# Adjustment of the density of InB2N3 (P3m1) by strain along [0001] under uniaxial stress

The aim is to determine the strain along [0001] under uniaxial stress for which InB2N3 (P3m1) attains a density of 5.80 g/cm³, within a tolerance of 0.01 g/cm³. The calculations are carried out in VASP with PBEsol. Calculations are available only at the following settings: -3.6, -2.4, -1.2 and 0 %.

The initial setting is 0 %, and the corresponding result is 5.70 g/cm³. So far the result is too low. It is known that stretching a crystal usually lowers its density. The search therefore moves to -2.4 %, which yields 5.77 g/cm³. Linear estimation from the two latest results suggests a setting of about -3.4 %. The nearest one available, -3.6 %, returns 5.80 g/cm³. The deviation from the target is within the tolerance, and the search stops here.